**Picking, from films that contain selenium, a crystal with a chosen electron affinity**

We are given 12 films that contain selenium and need one with an electron affinity of 4.556 eV, to within 0.060 eV. Candidates are calculated one by one using PBE in GPAW 26.7.0. Before starting, we collect the band gap of each candidate from earlier calculations in a table.

```
candidate         crystal structure                     film  band gap (eV)
BiSb3Te4Se2(010)                 Cm                    4.2 Å            1.6
AlAgSe2(110)                  I-42d                   10.7 Å            1.6
Hg2SeS(10-10)                P6_3mc                    3.8 Å            0.6
Te5Se(100)                       C2                    5.8 Å            0.2
Zn3Te2Se(11-20)                P3m1                    4.3 Å            2.4
Zn3TeSe2(10-10)                   –  10 Å, Te at the surface            1.1
InCuSe2(11-20)                  R3m                    8.3 Å            0.3
Ga4TeSe5(010)                     –  12 Å, Te at the surface            1.2
In2Se3(100)                    Imm2                    6.2 Å            1.4
Cd2SeS(11-20)                  R-3m                    8.0 Å            0.3
LiInSe2(010)                 Pna2_1                    4.3 Å            2.2
Zn2SeS(010)                  Pmc2_1                   20.5 Å            1.6
```

For films that contain selenium, a larger band gap mostly goes with a smaller electron affinity, as earlier results show. We use this to choose.

For Zn3TeSe2(10-10), the first candidate, the result is 3.823 eV. Too low, then. Next is InCuSe2(11-20), whose band gap of 0.3 eV is smaller, and it yields 4.550 eV. That result matches the target of 4.556 eV, and the search stops after two runs.